This page records a search for the biaxial strain in the (001) plane at which the band gap of SiC (zinc blende) comes to 0.99 eV, with a tolerance of 0.01 eV. All runs use PBEsol in VASP. The runs are restricted to 0, +0.5, +1 and +1.5 %. No other settings can be used.

The search begins with a run at 0 %, giving 1.23 eV. The first run used the setting at one end of the range, and its value came out too high. That leaves only the settings on one side, so +0.5 % is tried next. It gives 1.15 eV. Drawing a straight line through the last two results puts the target at roughly +1.50 %. We therefore run at +1.5 %, the closest setting available, and get 0.99 eV. That is close enough to the target of 0.99 eV, and the search stops after three runs.